Which of 12 crystals of three elements has a volume per atom of 12.1 Å³, to within 0.7 Å³? Calculations with PBE in VASP, one candidate at a time, answer this. The table below gives the mean atomic mass of each candidate, which is already known.

\begin{tabular}{lr}
\hline
candidate & mean atomic mass (u) \\
\hline
FeRe3Si4 (R3) & 91 \\
Ru4SiGe (P-6m2) & 84 \\
Cu5AgPb2 (Amm2) & 105 \\
ZnCd3Te4 (P3m1) & 114 \\
V9AlAu2 (Pmmm) & 73 \\
V7Ru6P8 (P6/m) & 58 \\
Pb5Se4S (Immm) & 138 \\
CuScO2 (P-6m2) & 35 \\
HfW2Si6 (C2/m) & 79 \\
IrMoO6 (P4/mmm) & 48 \\
AgBiSe2 (P4/mmm) & 119 \\
Ag2BC2 (I4/mmm) & 50 \\
\hline
\end{tabular}

Earlier results for crystals of three elements show that those with a higher mean atomic mass mostly have a larger volume per atom, which guides the choice. The first candidate is V9AlAu2, and its volume per atom comes out as 14.2 Å³. This is above the target, so we move to a crystal with a lower mean atomic mass, namely V7Ru6P8 (58 u), which gives 13.4 Å³. Too high, then, so we look for a lower mean atomic mass and pick Ag2BC2 (50 u). The result is 13.2 Å³. The result is too high. Choosing a lower mean atomic mass, we take IrMoO6, whose mean atomic mass is 48 u, and get 13.7 Å³. The result for IrMoO6 has moved away from the target, against the rule of thumb, so the mean atomic mass is clearly not all that counts. The search continues. Since the value is too high, a crystal with a lower mean atomic mass comes next. That is CuScO2, at 35 u, and it yields 12.6 Å³. This is the crystal we were looking for, so the search ends here.